Question: at what biaxial strain in the (001) plane does the volume per atom of Pt5Se4 (P2_1/c) reach 19.33 Å³, within 0.04 Å³? I answered this with GFN1-xTB calculations in tblite 0.8.0. The setting can only take the values -4.5, -3, -1.5 and 0 %.

I began at 0 % and got 19.60 Å³.

Current result: too high. Stretching a crystal usually gives it more volume, so the correction points one way, and −3 % is the next run. It gives 19.04 Å³.

A straight line through the last two runs hits the target at about −1.4 %. The nearest available setting is −1.5 %, which gives 19.32 Å³.

That is close enough to 19.33 Å³ to be within the tolerance, so no further runs are needed.